# On finding a specified mean nearest-neighbour distance among crystals of space group Pmma

The question is which of 11 crystals of space group Pmma has a mean nearest-neighbour distance of 2.566 Å, within 0.030 Å. The mean nearest-neighbour distance is calculated for one candidate at a time with PET-MAD-S 1.6 in UPET.

The candidates are listed below with their mean atomic mass, which is known beforehand.

| candidate | mean atomic mass (u) |
|---|---|
| CuPdSn2 | 101.85 |
| HfSnO4 | 60.20 |
| CuHgSBr | 94.03 |
| AuTe2I | 144.77 |
| Pt2SiGe | 122.72 |
| Cu3AuSn4 | 107.81 |
| TiWO4 | 49.28 |
| ZrHfSi4 | 63.68 |
| NiMo | 77.32 |
| TiGeO4 | 30.75 |
| PtMo | 145.52 |

The selection relies on a trend found earlier for crystals of space group Pmma: a higher mean atomic mass mostly accompanies a larger mean nearest-neighbour distance.

CuPdSn2 is calculated first and gives 2.692 Å. Too high a result calls for a lower mean atomic mass. The candidate NiMo, at 77.32 u, gives 2.584 Å. Since this crystal matches the target of 2.566 Å, the search concludes with it.